# Search over thickness of a film with (10-10) faces for the target surface energy of AlAs (wurtzite)

This memo records a search for the thickness of a film with (10-10) faces at which AlAs (wurtzite) has a surface energy of 0.62 J/m², within 0.01 J/m², using r2SCAN in VASP 6.6.1. Runs are available only at the following settings: 3.5, 7, 10.5 and 14 Å.

At 7 Å, the first result is 0.75 J/m². The value is too high, and the direction of change is not yet known. A second run at 14 Å gives 0.77 J/m². The result moved away from the target, so the search reverses to 3.5 Å, which gives 0.62 J/m². The result meets the target of 0.62 J/m² within tolerance. The search ends after three runs.